## Searching films that contain scandium for a target ionisation energy

This search targets an ionisation energy of 5.65 eV (within 0.09 eV) among 10 films that contain scandium. I calculate candidates one by one with PBE in SIESTA 5.4.2.

The table gives the band gap of every candidate, as obtained in earlier calculations.

| candidate | crystal structure | film | band gap (eV) |
|---|---|---|---|
| YSc2AlIn2N6(110) | – | 10 Å, Al at the surface | 0.52 |
| ScTaPd2Sn2(11-20) | R3m | 4.5 Å | 0.24 |
| YScO3(100) | Pnma | 8.6 Å | 3.40 |
| ScInN2(010) | Pmmn | 6.9 Å | 1.16 |
| ScTaO4(010) | C2/c | 16.2 Å | 3.55 |
| Sc2AlN3(10-10) | P-3m1 | 8.1 Å | 0.75 |
| Sc2BiN3(010) | Immm | 9.6 Å | 1.44 |
| LaLu2ScO6(11-20) | – | 8 Å, Sc at the surface | 2.71 |
| Sc2GeTe4(100) | I-4m2 | 5.9 Å | 0.78 |
| LuSc2N3(010) | Immm | 4.6 Å | 0.42 |

For films that contain scandium, earlier results indicate that the ionisation energy is mostly higher where the band gap is larger. This guides my choice. I begin with ScTaPd2Sn2(11-20) and find an ionisation energy of 3.98 eV. With the result below the target, I move to LaLu2ScO6(11-20), whose band gap of 2.71 eV is larger. The calculation gives 4.62 eV. The result falls short of the target. I therefore choose ScTaO4(010), whose band gap is larger at 3.55 eV, and obtain 6.34 eV. A straight line through the last two results puts the target at a band gap of about 3.21 eV. Of the remaining candidates, YScO3(100) (3.40 eV) comes closest and gives 5.61 eV. I therefore take this crystal as the one I was looking for, since its result meets the target within the tolerance. In total I made four runs.